### A target mean nearest-neighbour distance among crystals of space group P-4m2

Among 14 crystals of space group P-4m2, which one has a mean nearest-neighbour distance of 2.458 Å? The tolerance is 0.020 Å. Candidates are calculated one after another with PET-OMAD-S in UPET 0.3.1.

For every candidate, the mean atomic mass is known in advance. It is listed below.

| candidate | mean atomic mass (u) |
|---|---|
| ScGaN2 | 35.7 |
| Ga2PN | 46.1 |
| BeHgS2 | 68.4 |
| Si5Ge6Sn | 57.9 |
| In3AuAs2Se2 | 106.2 |
| GePb2C | 124.8 |
| AlGa2InP4 | 50.6 |
| ZnCd3S4 | 66.4 |
| Ga4AsP3 | 55.8 |
| BaNaInP2 | 67.4 |
| GeSn2C | 80.5 |
| ZnHgSe2 | 106.0 |
| Al3BAs4 | 48.9 |
| ScInN2 | 46.9 |

Earlier results for crystals of space group P-4m2 show that those with a higher mean atomic mass mostly have a larger mean nearest-neighbour distance. This trend guides the choice of candidates.

First, BaNaInP2 is calculated. The result is 2.972 Å. The value is above the target. The next candidate needs a lower mean atomic mass. ScGaN2 has 35.7 u and gives 2.004 Å. A straight line through the last two results puts the target at a mean atomic mass of about 50.6 u. Of the crystals left, AlGa2InP4 comes nearest with 50.6 u, and it gives 2.388 Å. The target is estimated at a mean atomic mass of about 53.3 u by a straight line through the last two points, and Ga4AsP3, with 55.8 u, is the closest remaining choice. It gives 2.370 Å. Contrary to expectation, Ga4AsP3 moved the result away from the target. The mean atomic mass is only a rough guide. Since the result is too low, the next candidate should have a higher mean atomic mass. ZnCd3S4, at 66.4 u, gives 2.454 Å. The tolerance is met by this crystal. The search took five runs in total.